Exercise: screening films with (100) faces for a chosen work function

The task is to find, among 16 films with (100) faces, a crystal whose work function is 4.608 eV within 0.080 eV. I run PBE in GPAW for one candidate after another.

Earlier calculations give the mean nearest-neighbour distance for each candidate, as listed here.

\begin{tabular}{lrrr}
\hline
candidate & crystal structure & film & mean nearest-neighbour distance (Å) \\
\hline
CoCu(100) & C2/m & 16.5 Å & 2.4498 \\
BaSn(100) & Cmcm & 10.7 Å & 3.2731 \\
Nb2AsP(100) & Imm2 & 5.1 Å & 2.4916 \\
Ni2WMo2(100) & C2/m & 11.9 Å & 2.5586 \\
Li9Al4(100) & P-1 & 4.3 Å & 2.7328 \\
Ti2SiGe3(100) & C2 & 6.5 Å & 2.5871 \\
InBi(100) & – & 10 Å, Bi at the surface & 3.1650 \\
TiVO4(100) & I-4m2 & 5.7 Å & 1.8526 \\
YAlGe(100) & Cmcm & 4.1 Å & 2.7341 \\
Li3In(100) & I4/mmm & 6.3 Å & 2.8660 \\
AlGa4As5(100) & I-4 & 4.5 Å & 2.4349 \\
Ga3SbS4(100) & I4/mmm & 11.0 Å & 2.5683 \\
YGe(100) & Cmcm & 8.6 Å & 2.7984 \\
TiAl4Cu(100) & P4/nmm & 4.0 Å & 2.5285 \\
TiSi(100) & Pnma & 13.1 Å & 2.4706 \\
Si3C(100) & Fmm2 & 5.1 Å & 1.8878 \\
\hline
\end{tabular}

To pick candidates, I rely on what earlier results show for films with (100) faces: those with a larger mean nearest-neighbour distance mostly have a smaller work function.

For TiAl4Cu(100), the first candidate, I get a work function of 3.800 eV.

This is too low, so I take a crystal with a smaller mean nearest-neighbour distance next: Si3C(100), whose mean nearest-neighbour distance is 1.8878 Å. It gives 4.837 eV.

I need a lower value, so I go to a crystal with a larger mean nearest-neighbour distance. For CoCu(100), with 2.4498 Å, I get 4.839 eV.

The result for CoCu(100) moved away from the target, against the rule of thumb, so mean nearest-neighbour distance is not all that counts. I continue the search. I need a lower value, so I go to a crystal with a larger mean nearest-neighbour distance. For Nb2AsP(100), with 2.4916 Å, I get 4.559 eV.

With this result I have found the crystal I was looking for.